# Which thickness of a film with (100) faces gives TaNbN2 (Imm2) the wanted mean nearest-neighbour distance

Here is how I found the thickness of a film with (100) faces at which TaNbN2 (Imm2) has a mean nearest-neighbour distance of 2.139 Å, to within 0.002 Å. All runs were done with PBEsol in GPAW. I should add that I can only run the calculations at 4.4, 5.9, 7.3 and 8.8 Å and at nothing in between.

To begin with I tried 5.9 Å, which gave 2.099 Å. Since the result was too low and one point alone gives no direction, I added a run at 4.4 Å, which came out at 2.094 Å. The change went the wrong way, so I turned around and ran 8.8 Å. That gave 2.140 Å. Since this lies within the tolerance, the search was complete after three runs.